Runs with PBEsol in VASP are used to find the pressure at which GeSn2C (Pmm2) has a lattice parameter c of 6.01 Å, to within 0.01 Å. Calculations are available only at the following settings: 0, 1.5, 3 and 4.5 GPa.

At 4.5 GPa, the first run yields 5.87 Å. Because pressure usually shortens the lattice parameters, a value that is too low points the search towards 1.5 GPa, where the result is 5.99 Å. This is closer, but not yet close enough, so 0 GPa is tried next, further in the same direction. It gives 6.05 Å. Between the adjacent settings 0 GPa and 1.5 GPa the result passes through the target of 6.01 Å, but neither value is within the tolerance, so no setting is found. Of the two, 1.5 GPa comes closest, at 5.99 Å. By linear interpolation the target corresponds to approximately 1.0 GPa.